# Search among crystals of space group I4/mmm that contain platinum for a target mean nearest-neighbour distance

This section records a search among 13 crystals of space group I4/mmm that contain platinum for one with a mean nearest-neighbour distance of 2.8031 Å, within 0.0100 Å. Each candidate was calculated in turn with r2SCAN in the unnamed plane-wave code. For all candidates, the mean atomic mass was known beforehand. It is listed here.

| candidate | mean atomic mass (u) |
|---|---|
| ZrPt8 | 183.5 |
| AuPt2 | 195.7 |
| Mn2CoNi12Pt | 66.8 |
| Cu2Pt | 107.4 |
| Pt2Ge | 154.3 |
| Au3Pt | 196.5 |
| Pt2Si | 139.4 |
| NbPt8 | 183.7 |
| Pt2Sn | 169.6 |
| Al6CuPt2 | 68.4 |
| Pt3Mo | 170.3 |
| Al2NiPt | 76.9 |
| AgPt3 | 173.3 |

I relied on a trend seen in earlier results for crystals of space group I4/mmm that contain platinum: where the mean atomic mass is higher, the mean nearest-neighbour distance is mostly larger as well. My first calculation was for Mn2CoNi12Pt. The result is 2.4882 Å. The result lies below the target, so the next candidate was AgPt3, with a higher mean atomic mass of 173.3 u. Its result is 2.8037 Å. I therefore take this crystal as the answer to the search, after two runs in total.